**Finding the biaxial strain in the (0001) plane that gives Al6GaN7 (R3m) a chosen band gap**

The task is to find the biaxial strain in the (0001) plane at which Al6GaN7 (R3m) has a band gap of 3.490 eV, to within 0.020 eV. The calculations use r2SCAN+D3(BJ) in VASP. The crystal structures used here had been relaxed beforehand with PBEsol. Only the following settings are available for runs: -3, -1.5, 0, +1.5 and +3 %.

A first calculation at 0 % yields 3.415 eV. The value is below the target. With only one run we do not yet know the direction, so we try -3 % and obtain 3.149 eV. If the value changes linearly, the target lies at about +0.8 %. So we take +1.5 %, the nearest setting, and find 3.500 eV. The value falls within the tolerance, so no further runs are needed. In all, the search took three runs.